A band gap of 1.447 eV, to within 0.100 eV, is sought among 15 crystals that contain lithium. One candidate at a time is calculated with PW91 in GPAW. The geometries used here had been relaxed with PBEsol.

The mean atomic mass of each candidate is already known and is listed below.

| candidate | structure | mean atomic mass (u) |
|---|---|---|
| Li2NbAsO6 | R3 | 27.77 |
| Li2TiZnH8 | P-1 | 11.27 |
| NaLiTa2O6 | R3 | 48.78 |
| Li4ZnIn2Co | R3m | 47.71 |
| Li2CuCl3 | P-3m1 | 30.63 |
| Na2LiTe3 | Cmcm | 72.62 |
| LiYTe2 | R-3m | 87.76 |
| NaLiGa2Te4 | P-42c | 84.97 |
| NaLiTaNbO6 | R3 | 39.98 |
| Rb2LiTe3 | Cmcm | 93.45 |
| LiNbO3 | R-3 | 29.57 |
| Li2TaSbO6 | R3 | 41.26 |
| LiCu4BiO4 | C2 | 53.41 |
| Li2TaVO6 | R-3 | 34.18 |
| Li4TeO5 | P-1 | 23.54 |

Among crystals that contain lithium, those with a higher mean atomic mass have mostly been found to have a smaller band gap. The choice is guided accordingly.

1. For LiYTe2, the first candidate, a band gap of 0.823 eV is calculated.
2. As the value lies below the target, Na2LiTe3 is selected, having a lower mean atomic mass of 72.62 u. It gives 0.000 eV.
3. The result for Na2LiTe3 moved away from the target, contrary to the rule of thumb, so the mean atomic mass is evidently not the only factor. The search is continued. Since the result is too low, a lower mean atomic mass is required. The candidate Li4ZnIn2Co (47.71 u) gives 0.000 eV.
4. Too low a value calls for a lower mean atomic mass, and Li4TeO5, with 23.54 u, is calculated next, yielding 2.902 eV.
5. By a straight line through the last two points, the target lies near a mean atomic mass of 35.66 u. Li2TaVO6, with 34.18 u, comes closest and gives 1.432 eV.

The search is ended here, since this crystal is the one sought. It was found after five runs.